### Which of the crystals that contain tellurium has the required static permittivity

In this exercise, the static permittivity of 13 crystals that contain tellurium is calculated candidate by candidate with PBEsol in the unnamed code, until one is found at 8.42 within 0.10.

For each candidate, the band gap has already been calculated. The table gives these values.

```
candidate    structure  band gap (eV)
LiTaCu2Te4       P-42m            1.0
Mg4Te3Se            Pm            2.0
MgGa2Te2Se2         C2            1.5
Ga2TeS2         I4_1md            2.0
Li2Al2TeSe3         C2            2.5
Al2TeS2         I4_1md            2.6
CaIn2Te4           I-4            1.1
MgZnTeSe            Cc            1.7
In2TeS2         I4_1md            1.5
Al2CdTe4         P-42m            1.4
SrTe         rock salt            1.6
Ga4Te2Se3S          Cm            1.5
BeTeO4             I-4            2.8
```

For crystals that contain tellurium, earlier results indicate that the static permittivity is mostly lower where the band gap is larger. The choice of candidate is guided accordingly. The search starts at SrTe, whose calculated static permittivity is 11.52. The result exceeds the target. We therefore turn to Al2TeS2, whose band gap is larger at 2.6 eV, and obtain 8.47. The value is within the tolerance of the target, and this crystal is the one sought.